Pressure as a control on the density of ZnSbAsO (P4/nmm)

We search for the pressure that brings the density of ZnSbAsO (P4/nmm) to 7.570 g/cm³ within 0.040 g/cm³, using r2SCAN in VASP. Runs are available at 0, 3, 6 and 12 GPa and at no other setting.

At 0 GPa, the first calculation yields 6.778 g/cm³. With the value too low, the study turns to the side that the physics favours, because pressure raises the density. It runs 6 GPa and obtains 7.228 g/cm³. The linear estimate from the last two runs points to about 10.6 GPa, so we run at 12 GPa, the closest available setting. It yields 7.594 g/cm³. With this the search reaches 7.570 g/cm³ within the tolerance and stops.